The task is to find the strain along the line at right angles to a shortest lattice vector under uniaxial stress that brings the mean nearest-neighbour distance of MgFeBr3Cl (single layer) to 2.543 Å, within 0.001 Å, with PBEsol calculations in VASP 6.6.1. Calculations are available only at 0, +1, +2 and +4 %.

At 0 %, the first run yields 2.536 Å. The result is too low, and because stretching a crystal usually moves its atoms apart, the search moves to +1 %, where the value is 2.541 Å. Since the last step fell short in the right direction, the next run goes on to +2 % and gives 2.544 Å. The search thus ends after three runs, the target of 2.543 Å being met within the tolerance. By interpolation between the runs, the setting for exactly 2.543 Å is about +1.67 %.